The aim was to find the strain along [1-100] under uniaxial stress at which the band gap of SiO2 (P6_222) reached 9.648 eV, within 0.006 eV. Each run was a GLLB-SC calculation in GPAW. The crystal structures had been relaxed with PBEsol before these calculations. The settings open to the runs were limited to -4.5, -3, -1.5 and 0 %.

The search began at 0 %, which gave 9.703 eV. Because the first run had already used an extreme setting and its value was too high, the search could only move in one direction. The next run used −3 %, which gave 9.652 eV. Since this lay within the tolerance, the search was complete.